I tried to determine the share of Li replaced by Cu at which LiNbO3 (R3c) reaches a lattice parameter c of 13.914 Å, allowing a deviation of 0.003 Å. All runs were done with r2SCAN in the unnamed plane-wave code. The settings available to me were 0, 7.14, 12.5 and 25 %, and no others.

I started at 7.14 % and got 13.907 Å. The value was below the target, but with only one run I did not know in which direction to change the setting. I therefore tried 25 % next and got 13.949 Å. Using the last two runs for a linear estimate, I expected the target at roughly 10.1 %. At 12.5 %, the closest setting I had, the result was 13.924 Å. So the search ended here. The settings 7.14 % and 12.5 % are next to each other, and their results bracket 13.914 Å without either being close enough. I report 7.14 % as the closest, with 13.907 Å. Drawing a straight line between the two results, I estimate that the target would be reached at about 9.3 %.